Using PBE in Elk 10.4.9, we calculate the minimum direct gap of one candidate after another from 12 crystals that contain zinc until one comes within 0.1 eV of 2.6 eV. Before these calculations, the structures were relaxed with PBEsol. The candidates, with their known mean atomic mass, are listed in the following table.

```
candidate	structure	mean atomic mass (u)
ZnTe	zinc blende	96
ZnGeO3	R-3	37
Mg3ZnO4	Pm-3m	25
LiZnSb	P6_3mc	65
ZnS	wurtzite	49
ZnBeHgTe3	P3m1	110
Zn2TeSe	P3m1	84
MgZnTe2	P-4m2	86
Zn2TeS	R3m	73
ZnTe	wurtzite	96
HgZnTe2	P-4m2	130
ZnSiN2	R3m	30
```

The choice is guided by earlier results for crystals that contain zinc, in which those with a higher mean atomic mass mostly have a smaller minimum direct gap. First, Zn2TeSe is calculated, giving 0.5 eV. As the result lies below the target, the next choice is Mg3ZnO4, with a lower mean atomic mass of 25 u. It gives 3.5 eV. Since the value exceeds the target, the next candidate should have a higher mean atomic mass. This is ZnS, at 49 u, which yields 2.3 eV. From the last two results, a straight line suggests a mean atomic mass of about 43 u. The remaining candidate closest to this is ZnGeO3 (37 u), giving 2.6 eV. This crystal is therefore the one we were looking for, and no further candidates need checking.